Calculations with PBE in VASP are used to find the pressure at which the mean nearest-neighbour distance of TiNi2WSi4 (P2/m) comes to 2.408 Å, to within 0.001 Å. Calculations are available only at 0, 2, 4 and 8 GPa.

Starting at 0 GPa, the calculation gives 2.415 Å. The value obtained so far is too high. Since pressure usually brings the atoms closer together, the next setting is 2 GPa, which gives 2.408 Å. This is within the tolerance of the target, and the search ends here.